For VPt2Si3 (Pmc2_1), the biaxial strain in the (001) plane was sought at which the mean nearest-neighbour distance equalled 2.419 Å to within 0.001 Å. All runs used LDA in VASP 6.6.1. No runs could be made outside the settings 0, +1, +2 and +3 %.

The search started at +3 %, which gave 2.438 Å. The last result was too high. The next setting, +1 %, was chosen on the side indicated by the fact that stretching a crystal usually moves its atoms apart. It gave 2.425 Å. The last two runs, joined by a straight line, indicated about +0.1 %. At 0 %, the closest available, the result was 2.419 Å. The result met the target of 2.419 Å within the tolerance, so no further runs were made.